Which of 13 crystals that contain calcium reaches a density of 4.390 g/cm³, within 0.100 g/cm³? To answer this, I computed the density of one candidate at a time with PET-OMat-S in UPET 0.3.1.

The following table lists the mean atomic mass, already known for every candidate.

```
candidate,structure,mean atomic mass (u)
CaS,rock salt,36.07
Ca2SnO4,Pbam,37.55
Ca3Mg,Fm-3m,36.13
CaMg2Bi2,P-3m1,101.33
CaMgHN,I-4m2,19.85
CaGe2,P6_3mc,61.78
Ca2SeS,R-3m,47.80
CaZrAl8,C2/m,34.72
Ca2BiBr,P-6m2,92.26
Ca4NbSbS8,C2/m,45.10
Na4Ca2CS2,P4/mmm,27.58
CaGe2,Cmmm,61.78
CaZrNi4Ge4,C2/m,65.66
```

For crystals that contain calcium, previous results indicate that the density is mostly higher when the mean atomic mass is higher. This guided my selection.

The search opened with CaMg2Bi2, which yielded 5.453 g/cm³. This is too high, so I turned to a crystal with a lower mean atomic mass: Ca2BiBr, whose mean atomic mass is 92.26 u. It gave 4.446 g/cm³. This matches the target of 4.390 g/cm³ within the tolerance, so the search ended here after two runs.